### Which of the crystals of two elements has the wanted minimum direct gap

Here 8 crystals of two elements are searched for a minimum direct gap of 1.15 eV, within 0.20 eV. HSE06@PBE runs in GPAW take them one after another. Geometries were taken from PBE+D3(BJ) relaxations done before these calculations. Already at hand is the mean atomic mass of every candidate:

```
candidate  structure  mean atomic mass (u)
TaF5            I4/m                    46
Nb2O5           Pbam                    38
AgI           P4/nmm                   117
ZrS2          P2_1/c                    52
PbO           P4/nmm                   112
HgSe          P3_221                   140
GeO2          rutile                    35
MgCl2      CdI2 type                    32
```

Earlier results for crystals of two elements show that a higher mean atomic mass mostly goes with a smaller minimum direct gap. This guides the choice.

ZrS2 comes first, with a minimum direct gap of 1.99 eV. Above target, so PbO is chosen for its higher mean atomic mass of 112 u. It yields 3.29 eV. Against the tendency, PbO landed further from the target. Clearly mean atomic mass alone does not decide. To bring the value down, the next candidate has a higher mean atomic mass: HgSe (140 u). It returns 1.23 eV. Done in three runs: this crystal is the one that was looked for.